### Screening crystals that contain oxygen by density

Among 8 crystals that contain oxygen, we look for one with a density of 7.852 g/cm³, to within 0.100 g/cm³. Each candidate is calculated in turn with PBE, using CP2K. For every candidate we already have the mean atomic mass, and the table gives it.

| candidate | structure | mean atomic mass (u) |
|---|---|---|
| Sr2TiMnO6 | P4/mmm | 37.40 |
| Zn3AlInO6 | R3m | 39.45 |
| BiSbO4 | C2/c | 65.79 |
| NaLiAlCoO4 | Cm | 22.48 |
| Hf3VO8 | Cm | 59.53 |
| Sr2TiBiO6 | P4/mmm | 52.81 |
| Si3GeO8 | Pmmm | 23.74 |
| MoO3 | ReO3 type | 35.99 |

For crystals that contain oxygen, earlier results suggest that where the mean atomic mass is higher, the density is mostly higher as well. That points us toward the next candidate. The search begins with MoO3, whose density turns out to be 4.252 g/cm³. The result falls short of the target. Next comes Hf3VO8, with a higher mean atomic mass of 59.53 u, and it gives 7.124 g/cm³. The straight line through the two most recent results meets the target at a mean atomic mass near 65.50 u. So BiSbO4 is next, at 65.79 u, and it gives 7.859 g/cm³. With this crystal the target of 7.852 g/cm³ is met, and the search ends after three runs.